**Looking through crystals that contain scandium for a target band gap**

This search goes through 10 crystals that contain scandium, calculating one band gap at a time with PBE in GPAW, until one comes within 0.100 eV of 2.388 eV.

Earlier calculations give the mean nearest-neighbour distance for every candidate, as shown in the following table.

```json
[
  {"candidate": "ScGa5Co", "structure": "P4/mmm", "mean nearest-neighbour distance (Å)": 2.5792},
  {"candidate": "YScGaN3", "structure": "P3m1", "mean nearest-neighbour distance (Å)": 2.2612},
  {"candidate": "Mg3ScAg4", "structure": "Im-3m", "mean nearest-neighbour distance (Å)": 2.9179},
  {"candidate": "Li2ScNbRh4", "structure": "R-3m", "mean nearest-neighbour distance (Å)": 2.6261},
  {"candidate": "ScBP2", "structure": "C2/m", "mean nearest-neighbour distance (Å)": 2.0815},
  {"candidate": "YScF6", "structure": "P-3m1", "mean nearest-neighbour distance (Å)": 2.1680},
  {"candidate": "ScAlInN3", "structure": "P2_1", "mean nearest-neighbour distance (Å)": 1.9879},
  {"candidate": "ScAlInN3", "structure": "P3m1", "mean nearest-neighbour distance (Å)": 2.1882},
  {"candidate": "ScInSnC2", "structure": "P-4m2", "mean nearest-neighbour distance (Å)": 2.4264},
  {"candidate": "Sc2SO2", "structure": "I4/mmm", "mean nearest-neighbour distance (Å)": 2.2672}
]
```

Earlier results for crystals that contain scandium show that those with a larger mean nearest-neighbour distance mostly have a smaller band gap. We use this to guide the choice of the next candidate. A first calculation for ScBP2 gives 0.000 eV. Since the result is below the target, we look for a smaller mean nearest-neighbour distance. ScAlInN3 (P2_1), at 1.9879 Å, gives 2.401 eV. That is close enough to 2.388 eV, and the search among the crystals is complete.